Mg3Zn2O5 (R-3m): setting the mean nearest-neighbour distance by shear strain between [1-100] and [11-20]

For Mg3Zn2O5 (R-3m), the question is which shear strain between [1-100] and [11-20] gives a mean nearest-neighbour distance of 2.1108 Å, to within 0.0008 Å. It is answered with PBEsol calculations in Quantum ESPRESSO. Runs can be performed only at 0, +1.12, +2.25 and +3.38 %.

The first run, at +3.38 %, gives 2.0944 Å. The first run used a setting at one end of the available range, and its value was too low. Only settings on one side therefore remain, and the next is +2.25 %, which gives 2.1007 Å. A linear estimate from the last two runs puts the target near +0.4 %. The closest setting available, 0 %, gives 2.1113 Å. The result is close enough to the target, and no further runs are needed.